Goal: find the thickness of a film with (110) faces at which the minimum direct gap of ZnTe (zinc blende) reaches 2.37 eV, within 0.04 eV. Calculations with PBEsol in GPAW 26.7.0 answer this. The settings open to us are limited to 4.3, 8.6, 12.9 and 17.2 Å.

First run at 12.9 Å gives 1.68 eV. Too low. With one point the direction is unknown, so the next run is at 17.2 Å, giving 1.58 eV. Wrong direction. Going to the other side, to 4.3 Å, gives 2.36 eV. The search ends with this run, as the result lies within the tolerance.